# Determination of the share of S replaced by Se at which PbS (rock salt) attains a target lattice parameter a

Calculations with WC in SIESTA were used to establish the share of S replaced by Se at which PbS (rock salt) attained a lattice parameter a of 6.10 Å, with a tolerance of 0.01 Å. The grid of settings comprised 0, 25, 50, 75 and 100 % only.

The search began at 0 %, where the value was 5.94 Å. Since the result from the extreme setting used first was too low, all remaining candidates lay on one side of it. The run with 50 % followed and yielded 6.05 Å.

A straight line through the last two runs reached the target at about 73 %. The nearest available setting was 75 %, which gave 6.10 Å. The value was within the tolerance, and the search was complete after three runs.